Which of 9 crystals of space group Pm reaches an electronic permittivity of 2.898, within 0.080? Each candidate is calculated in turn with PBE in the unnamed plane-wave code.

The following table gives, for each candidate, the minimum direct gap obtained in earlier calculations.

| candidate | minimum direct gap (eV) |
|---|---|
| Mg2ZnCdS4 | 2.194 |
| Si7SnC8 | 1.583 |
| Mg2ZnCdSe4 | 1.494 |
| HfSi4GeN8 | 2.832 |
| KNaH2S2 | 2.867 |
| ZrSi4GeN8 | 2.610 |
| Al3InN4 | 2.010 |
| ScGa2InN4 | 1.452 |
| Mg2ZnCdTe4 | 1.395 |

Among crystals of space group Pm, a larger minimum direct gap has mostly come with a lower electronic permittivity in earlier results, which guides the selection.

The search starts with Mg2ZnCdS4, which gives 4.905. Too high. Moving to a larger minimum direct gap, the next candidate is KNaH2S2 (2.867 eV), which gives 2.953. With this value inside the tolerance, the search is complete after two runs.